Goal: find, among 11 crystals that contain cadmium, a crystal whose band gap is 2.072 eV give or take 0.080 eV. Method: PBE, code: Quantum ESPRESSO, one crystal per run. The atomic positions and cell shapes used here were obtained earlier with LDA.

We have the mean atomic mass for all candidates in hand. Here it is.

| candidate | mean atomic mass (u) |
|---|---|
| In2CdGeO6 (P-6m2) | 51.07 |
| CdHgTeS (R3m) | 118.16 |
| Mg3Cd5S8 (Pm) | 55.72 |
| Mg2CdHg2S5 (I-4m2) | 72.25 |
| Sc2CdS4 (I-4) | 47.22 |
| ZnCd3S4 (P3m1) | 66.36 |
| MgCdS2 (P3m1) | 50.21 |
| Mg2CdHg2Se5 (I-4m2) | 95.71 |
| ScCdS2Cl (P2/m) | 51.39 |
| Mg3Zn2Cd3S8 (Pm) | 49.84 |
| Mg2CdHg2Te5 (I-4m2) | 120.02 |

Earlier results for crystals that contain cadmium show that those with a higher mean atomic mass mostly have a smaller band gap. We use this to guide the choice among the candidates.

1. Our first calculation is for Mg3Cd5S8: 1.864 eV.
2. The result is below the target. We move to a lower mean atomic mass and pick Mg3Zn2Cd3S8 (49.84 u), which gives 2.040 eV.

Mg3Zn2Cd3S8 meets the target with 2.040 eV, after two runs.